To find the pressure at which the lattice parameter a of MnFeNiPt (Cmmm) is 7.1491 Å, within 0.0010 Å, I ran a series of calculations with PET-OMat-S in UPET 0.3.1. Bear in mind that the calculations can be set up at 0, 1.5, 3 and 4.5 GPa and at no other settings.

To begin with I tried 0 GPa, which gave 7.1646 Å. Since the value was too high and pressure usually shortens the lattice parameters, the sensible next step was 1.5 GPa. It gave 7.1562 Å. A straight line through the last two runs reaches the target at about 2.8 GPa, and the nearest setting available is 3 GPa, which gave 7.1491 Å. Since this lies within the tolerance, the search was complete after three runs.